We ask at which share of Ta replaced by W the lattice parameter c of ZrTaC2 (R-3m) reaches 15.7800 Å, within 0.0020 Å. We answer this with PBEsol calculations in the unnamed plane-wave code. Calculations are available only at 0, 6.25, 12.5 and 25 %.

Our first run uses 25 % and returns 15.7606 Å. The first run used a setting at one end of the range and gave a value that is too low. Only settings on one side remain. The next run therefore uses 6.25 %, which gives 15.7858 Å. A straight line through the last two runs reaches the target near 10.6 %. The nearest available setting is 12.5 %. It gives 15.7786 Å. This agrees with the target within the tolerance, and the search ends.